The question is at which biaxial strain in its plane the effective hole mass of MnPbI2Cl2 (single layer) comes to 2.109 mₑ, within 0.010 mₑ. The runs use PBEsol in VASP 6.6.1. Runs are possible only at 0, +1.2, +2.4 and +4.8 %.

Start at +2.4 %. The run gives 2.009 mₑ. The value is too low. One run does not show the direction. A second run at +1.2 % gives 1.938 mₑ. The last two runs define a straight line. It meets the target near +4.1 %. The closest setting is +4.8 %, which gives 2.103 mₑ. The target 2.109 mₑ is met within the tolerance. The search ends here.